**Finding the pressure that gives Ba2SnO4 (I4/mmm) a chosen lattice thermal conductivity at 300 K**

At which pressure does the lattice thermal conductivity at 300 K of Ba2SnO4 (I4/mmm) reach 5.0 W/(m K), within 0.1 W/(m K)? This is answered by calculations with PBEsol in VASP. Within this protocol, a run can be made at each of 0, 1.5, 3 and 4.5 GPa, and at no setting outside this list.

Run 1 is made at 0 GPa. It gives 4.5 W/(m K). The starting setting was the most extreme one available, and the value it produced was too low. It follows that the answer must lie among the settings on one side only. The next step therefore takes 1.5 GPa, with the result 5.0 W/(m K). The result lies close enough to the target of 5.0 W/(m K), and the search stops after two runs.